Among 11 films with (010) faces that contain ruthenium, I searched for one whose surface energy is 2.4 J/m² to within 0.1 J/m². Each candidate was calculated separately with SevenNet-l3i5 in SevenNet.

From earlier calculations I already have the mean nearest-neighbour distance for every candidate, as shown in the following table.

| candidate | crystal structure | film | mean nearest-neighbour distance (Å) |
|---|---|---|---|
| RuWO4(010) | Cmmm | 10.3 Å | 1.98 |
| Co5NiRu(010) | Cm | 5.1 Å | 2.32 |
| Ru2AsP(010) | Pmc2_1 | 6.5 Å | 2.25 |
| AlRu3(010) | Immm | 8.6 Å | 2.59 |
| Al6CoNi3Ru2(010) | Cmmm | 18.7 Å | 2.49 |
| RhRu3(010) | Pmmn | 8.6 Å | 2.61 |
| NiPtRu2(010) | C2/m | 8.1 Å | 2.52 |
| NiRuGe2(010) | Pmn2_1 | 17.0 Å | 2.42 |
| RuGeO4(010) | Cmmm | 9.5 Å | 1.91 |
| PtRu2(010) | Immm | 9.6 Å | 2.67 |
| NiRuSiGe(010) | Pmn2_1 | 5.5 Å | 2.40 |

For films with (010) faces that contain ruthenium, earlier results show that a larger mean nearest-neighbour distance mostly goes with a higher surface energy, and I choose the next candidate on that basis.

I began with RuWO4(010), whose surface energy I calculated as 0.8 J/m². The result is below the target. Next came RhRu3(010), with a larger mean nearest-neighbour distance of 2.61 Å, which gave 2.3 J/m². This is the crystal the search was meant to find, and no further candidates need checking.